### Finding the strain along [001] under uniaxial stress that gives HfAl3 (I4/mmm) a chosen volume per atom

For HfAl3 (I4/mmm), the question is which strain along [001] under uniaxial stress brings the volume per atom to 17.06 Å³ within 0.02 Å³. Calculations with PET-OMat-S in UPET were used to find out. It should be said that runs could only be carried out at -2, -1, 0, +1 and +2 %, and no intermediate settings were considered.

The first run, at 0 %, gives 17.15 Å³. It is known that stretching a crystal usually gives it more volume. As the result up to this point was too high, this pointed towards −2 %, which gave 16.99 Å³.

A linear estimate from the last two runs puts the target at roughly −1.1 %, so the next run was at −1 %, the closest setting available. It gives 17.06 Å³. This is close enough to 17.06 Å³ to meet the tolerance, and so the search ended.